**Target volume per atom of Zr3Ge3N8 (R3): scan over biaxial strain in the (0001) plane**

The task was to find the biaxial strain in the (0001) plane at which the volume per atom of Zr3Ge3N8 (R3) reached 12.9 Å³, within 0.1 Å³. This was answered with calculations using PBEsol in VASP. Runs could be carried out only at -2, -1, 0, +1 and +2 %.

We started at 0 %, which gave 12.5 Å³. The result was too low, and it is known that stretching a crystal usually gives it more volume. The search therefore moved to +1 %, which gave 12.7 Å³.

A linear estimate from the last two runs put the target at about +2.0 %, so we ran at +2 %, the closest setting available. It gave 12.9 Å³. With this result inside the tolerance, the search was complete after three runs.